For BeCdSi2P4 (I-4), we search for the pressure that gives a volume per atom of 17.9 Å³ within 0.1 Å³. The calculations use PBEsol in GPAW. Only the settings 0, 4, 8, 12 and 16 GPa are open to calculation.

We start at 0 GPa and obtain 18.7 Å³.

The current result is too high. It is known that pressure lowers the volume per atom. The search accordingly steps to 8 GPa, where the value becomes 17.3 Å³.

A straight line through the last two runs reaches the target at about 4.6 GPa. The nearest available setting is 4 GPa, and it gives 17.9 Å³.

The result meets the target within the tolerance, and the search stops after three runs.